Find, among 12 crystals that contain hafnium, one with a density of 3.034 g/cm³ within 0.400 g/cm³. Each candidate is calculated in turn with SevenNet-0 in SevenNet.

The table below lists the mean atomic mass of each candidate, known in advance.

```
candidate   structure  mean atomic mass (u)
HfNbPb2O6      P4/mmm                    78
Hf2CoCu        P4/mmm                   120
HfV2N3          P-3m1                    54
Zr2HfTiSi4         Pm                    65
SrHfTi2O6      P4/mmm                    46
ZrHfSe4            Pc                    98
HfSi2SnO8          C2                    40
HfSiO4           P2_1                    45
YHfCoNi        Pmc2_1                    96
HfTaNbN3         Amm2                    82
HfCo2WSi2      Pmc2_1                    89
HfPt5           F-43m                   192
```

For crystals that contain hafnium, earlier results show that those with a higher mean atomic mass mostly have a higher density, so the choice follows mean atomic mass.

The search begins with HfSiO4, giving 3.477 g/cm³. To bring the value down, we choose a lower mean atomic mass. HfSi2SnO8 has 40 u and gives 3.121 g/cm³. This crystal meets the tolerance and ends the search.